I searched for the pressure that gave Co3RuSi8 (C2/m) a lattice parameter b of 3.7668 Å within 0.0020 Å, calculating each setting with PBEsol in Quantum ESPRESSO. I was limited to runs at 0, 1.5, 3, 4.5 and 6 GPa, so no intermediate settings were tried.

The first run, at 6 GPa, gave 3.7376 Å.

The result so far was too low, and pressure usually shortens the lattice parameters. That pointed to 4.5 GPa as the next setting, which gave 3.7476 Å.

Drawing a straight line through the last two results put the target at roughly 1.6 GPa, so I ran the closest available setting, 1.5 GPa. It gave 3.7661 Å.

That matched the target of 3.7668 Å within the tolerance, so I stopped.